Using LDA in SIESTA, we search for the biaxial strain in the (001) plane that brings the minimum direct gap of CaH2CClO3 (C2/m) to 3.584 eV, accepting any result within 0.010 eV. The crystal structures were relaxed beforehand with PBEsol, a different method from the one used for these values. We can run the calculation at -2, -1, 0, +1 and +2 %, but not at settings between these values.

Our first calculation was done at 0 %. It gives 3.533 eV. The value is below the target. With only one point we cannot yet see the direction, so the next run was at +2 %, giving 3.620 eV. Taking a straight line through the last two runs, we expect the target near +1.2 %. The run at +1 %, the nearest setting available, gives 3.583 eV. This result is inside the tolerance, so the search is complete.